The question is which of 13 crystals of two elements has a density of 9.98 g/cm³, within 0.40 g/cm³. The density is calculated with PW91 in ABINIT, one candidate at a time.

What is known beforehand is the mean atomic mass of each candidate, as given below.

| candidate | structure | mean atomic mass (u) |
|---|---|---|
| AgMo | R-3m | 102 |
| BaSi | Cmcm | 83 |
| SiO2 | fluorite | 20 |
| WN | rock salt | 99 |
| HfN | rock salt | 96 |
| PbS | rock salt | 120 |
| WN | zinc blende | 99 |
| SrAu2 | P6/mmm | 161 |
| SiO2 | P4_12_12 | 20 |
| ZnO | wurtzite | 41 |
| GeO2 | P4_2/mnm | 35 |
| TiN | rock salt | 31 |
| PbSe | rock salt | 143 |

Earlier results for crystals of two elements show that those with a higher mean atomic mass mostly have a higher density, and this guides the choice of candidates.

First to be calculated is SiO2 (fluorite), which comes out at 4.18 g/cm³. The value is too low, which points to a higher mean atomic mass. The next choice, BaSi at 83 u, yields 4.35 g/cm³. That is too low, so a crystal with a higher mean atomic mass is chosen next: PbSe, whose mean atomic mass is 143 u. It gives 7.97 g/cm³. As the result is too low, the search moves to a higher mean atomic mass and takes SrAu2 (161 u), which comes out at 10.24 g/cm³. This meets the target of 9.98 g/cm³ within the tolerance, so this crystal is the match, after four runs.